This section searches 13 films that contain oxygen for a crystal with an electron affinity of 3.2 eV, to within 0.2 eV. Each candidate in turn is calculated in VASP with r2SCAN.

The table that follows lists the mean nearest-neighbour distance of each candidate, taken from earlier calculations.

| candidate | crystal structure | film | mean nearest-neighbour distance (Å) |
|---|---|---|---|
| Zn2CdO3(100) | Cmc2_1 | 10.1 Å | 1.964 |
| SnSiO4(010) | Cmmm | 9.7 Å | 1.844 |
| Sr2PdO3(001) | Immm | 6.4 Å | 2.214 |
| BaWO4(110) | I4_1/amd | 8.5 Å | 1.935 |
| ThSeO(100) | P4/nmm | 6.0 Å | 2.521 |
| ZnSiO3(11-20) | R3m | 11.0 Å | 1.748 |
| YClO(100) | P4/nmm | 7.7 Å | 2.415 |
| ZnSnO3(0001) | R-3 | 4.7 Å | 1.930 |
| Na2SeO4(010) | Fddd | 7.8 Å | 1.834 |
| YScO3(010) | P2_1/m | 5.6 Å | 2.070 |
| CsO(010) | Immm | 6.4 Å | 2.183 |
| NaNO2(110) | Imm2 | 8.9 Å | 1.544 |
| GeO2(001) | rutile | 7.2 Å | 1.825 |

In the search that follows, one guide is the trend seen earlier for films that contain oxygen: where the mean nearest-neighbour distance is larger, the electron affinity is mostly smaller.

A first calculation, for GeO2(001), yields an electron affinity of 6.1 eV. Above the target as it is, this result calls for a crystal with a larger mean nearest-neighbour distance. The choice falls on YClO(100), with 2.415 Å, which gives 1.8 eV. Fitting a straight line to the last two results gives about 2.223 Å as the mean nearest-neighbour distance for the target. With 2.214 Å, Sr2PdO3(001) is the nearest candidate left, and it comes out at 2.4 eV. The linear estimate from the last two results is a mean nearest-neighbour distance of about 1.946 Å. Closest to this among those left is BaWO4(110) at 1.935 Å, giving 2.6 eV. This is too low, so a crystal with a smaller mean nearest-neighbour distance comes next: Na2SeO4(010), with 1.834 Å. It gives 3.1 eV. The crystal sought is therefore this one, found within the tolerance of the target after five runs.